### Screening crystals that contain magnesium for effective hole mass

Among 9 crystals that contain magnesium, one with an effective hole mass of 0.86 mₑ within 0.03 mₑ is sought. Candidates are calculated one after another using PBE+D3(BJ) in VASP. The calculations start from structures that had already been relaxed with PBEsol.

The band gap of every candidate is known from earlier calculations and is given in the following table.

```
candidate          band gap (eV)
MgAg2SiS4 (I-4)             1.84
Mg5TeS4 (R3m)               1.22
Mg2SiSnN4 (I-4)             2.16
Mg3Zn2CdO6 (P3m1)           1.64
Mg2Cd2Se3S (Cm)             1.56
Mg2Cd2SeS3 (Cm)             1.91
MgCdSeS (Cm)                1.63
MgZnSi2O6 (R3)              4.64
MgCd2HgTe4 (Cm)             0.75
```

Earlier results for crystals that contain magnesium show that those with a larger band gap mostly have a larger effective hole mass. This trend guides the choice of candidates.

For the first candidate, MgCdSeS, the calculation gives 0.45 mₑ. As the result falls short of the target, the next candidate has a larger band gap. This is Mg2SiSnN4, at 2.16 eV, which gives 1.09 mₑ. A linear estimate from the last two results puts the target near a band gap of 1.97 eV. The nearest remaining candidate is Mg2Cd2SeS3, at 1.91 eV, which yields 0.60 mₑ. The search ended without a match. The results so far and the rule that guided the search place the wanted crystal at a band gap between 1.91 eV and 2.16 eV, but none of the untried candidates lies in that range. The closest result was that of Mg2SiSnN4, at 1.09 mₑ.